Matching a wanted maximum zone-centre phonon frequency without LO shift among crystals of the WC type

The search covers 11 crystals of the WC type, looking for one with a maximum zone-centre phonon frequency without LO shift of 113 cm⁻¹, within 10 cm⁻¹. Each candidate is calculated separately with r2SCAN in VASP 6.6.1. Earlier calculations give the volume per atom of each candidate, as listed below.

```
candidate	volume per atom (Å³)
HfSe	19.2
TiSe	17.1
ZrSe	20.1
RuMo	14.6
SnS	24.3
MnCo	10.1
AgSn	22.2
VSe	15.4
NbC	11.6
TiC	10.8
CoAg	14.4
```

Within crystals of the WC type, earlier results link a larger volume per atom to a lower maximum zone-centre phonon frequency without LO shift in most cases. That link steers the choice.

Calculated first, RuMo yields a maximum zone-centre phonon frequency without LO shift of 145 cm⁻¹. The value is above the target, so the next choice is VSe, with a larger volume per atom of 15.4 Å³, and it gives 303 cm⁻¹. Against the rule of thumb, VSe takes us further from the target. The volume per atom is evidently not the only thing that counts, and the search continues. Since the result is too high, the search turns to AgSn, whose volume per atom is larger at 22.2 Å³. Its result is 128 cm⁻¹. The last two results, taken along a straight line, suggest a volume per atom of about 22.8 Å³. Among the remaining candidates, SnS with 24.3 Å³ lies closest. Its result is 110 cm⁻¹. This is the crystal the search was looking for, found after four runs.